The search covers 10 crystals of space group R32. The goal is a Young's modulus of 200 GPa within 3 GPa, calculated for each candidate in turn with PBEsol in the unnamed plane-wave code.

We start from known values. The next table gives the volume per atom of each candidate from earlier work.

\begin{tabular}{lr}
\hline
candidate & volume per atom (Å³) \\
\hline
YGaO3 & 12.0 \\
Ti3Ta3Al2 & 16.6 \\
YScO3 & 12.9 \\
Cs12Br5Cl3O2 & 39.9 \\
ScGaO3 & 10.6 \\
VW2N3 & 9.5 \\
Ti3Al2Mo3 & 15.4 \\
ZnSnO3 & 11.4 \\
GaFeO3 & 9.9 \\
GaInO3 & 11.2 \\
\hline
\end{tabular}

We pick candidates with a simple rule that holds for crystals of space group R32: a larger volume per atom usually comes with a lower Young's modulus. The first candidate is ScGaO3, and its Young's modulus comes out as 221 GPa. That is too high, so the next candidate has a larger volume per atom: YGaO3, with 12.0 Å³. It gives 172 GPa. Too low, so you choose GaInO3, whose volume per atom is smaller at 11.2 Å³. The calculation gives 199 GPa. The value is close enough to 200 GPa, so this crystal is the answer.